Tuning the mean nearest-neighbour distance of TiTaNb2N4 (P4/mmm) by pressure

We seek the pressure for which the mean nearest-neighbour distance of TiTaNb2N4 (P4/mmm) equals 2.131 Å within 0.001 Å. The calculations are done with PBEsol using GPAW. The set of possible settings was limited to 0, 1.5, 3, 4.5 and 6 GPa.

We begin at 0 GPa. The result is 2.134 Å. The value obtained so far is too high. Since pressure usually brings the atoms closer together, the search moves to 3 GPa. This run gives 2.127 Å.

Fitting a straight line to the last two runs points to about 1.3 GPa. We take 1.5 GPa as the nearest option. The result is 2.131 Å. The result falls within the tolerance. In total, the search took three runs.